**Screening crystals that contain hafnium by minimum direct gap**

The task was to find, among 8 crystals that contain hafnium, one whose minimum direct gap was 5.112 eV within 0.100 eV. Candidates were calculated one at a time with BLYP in Quantum ESPRESSO 7.5. The geometries used here came from an earlier relaxation with r2SCAN. For guidance, the mean atomic mass was already available for every candidate, as listed.

| candidate | mean atomic mass (u) |
|---|---|
| ZrHfTi2O8 (Cm) | 41.12 |
| BaHfSi3O9 (P-6c2) | 38.86 |
| HfSiS4 (I4_1/amd) | 55.80 |
| Hf2Si3C5 (P3m1) | 50.13 |
| HfO2 (P2_1/c) | 70.16 |
| HfSiO4 (I4_1/amd) | 45.10 |
| ZrHfTiGeO8 (I-4) | 43.18 |
| HfSiSe4 (I4_1/amd) | 87.08 |

The choice was guided by earlier results for crystals that contain hafnium: a higher mean atomic mass mostly went with a smaller minimum direct gap. We started with HfO2, which gave 4.237 eV. Since the result was too low, we chose HfSiS4, with a lower mean atomic mass of 55.80 u. It gave 1.912 eV. The step to HfSiS4 led away from the target, against expectation, so the mean atomic mass did not tell the whole story. The search continued. Since the result was too low, we chose BaHfSi3O9, with a lower mean atomic mass of 38.86 u. It gave 5.101 eV. With this result the crystal was identified, and the search was complete.